At which biaxial strain in the (010) plane does the minimum direct gap of WMo3Te2S6 (Imm2) reach 0.551 eV, within 0.020 eV? Calculations with r2SCAN+D3(BJ) in VASP answer this. Runs are available only at -3, -1.5, 0 and +1.5 %.

At 0 %, the starting value is 0.716 eV. That is too high, and one run does not show which way to go, so a second run follows at +1.5 %. It gives 0.539 eV. That matches 0.551 eV within tolerance, so the search stops here, after two runs. Between the runs, an interpolation puts exactly 0.551 eV near +1.40 %.